Using PBE in VASP 6.6.1, I searched for the pressure at which Na3VAs2Cl2 (Fmm2) has a density of 2.90 g/cm³, within 0.01 g/cm³. Runs were only possible at 0, 0.5, 1 and 2 GPa, so the answer is limited to those points.

At 0 GPa, the first calculation comes out at 2.38 g/cm³.
The value so far is too low. Since pressure raises the density, the next setting to try is 1 GPa, which gave 2.94 g/cm³.
The target lies between the results at 0 GPa and 1 GPa, so the next run is at 0.5 GPa, in between. It gives 2.87 g/cm³.
Neither 0.5 GPa nor 1 GPa gets within tolerance, although 2.90 g/cm³ lies between their results and no setting sits between them. Best of the two is 0.5 GPa with 2.87 g/cm³. Linear interpolation suggests the target corresponds to about 0.71 GPa.